Search over share of Se replaced by S for a chosen band gap of CdSe (zinc blende)

This search sought the share of Se replaced by S giving CdSe (zinc blende) a band gap of 1.59 eV, within 0.03 eV. All runs used r2SCANh with VASP. The geometries came from an earlier relaxation with r2SCAN. Runs were possible only at 0, 33.3, 66.7, 83.3 and 100 %.

At 33.3 %, the first run gave 1.75 eV. Since the result was too high and the direction was not yet known, a run at 83.3 % was added. It returned 2.03 eV.

The last two results, joined by a straight line, pointed to about 5 %. The nearest setting was 0 %, which gave 1.60 eV. That met the target of 1.59 eV within the tolerance, which closed the search.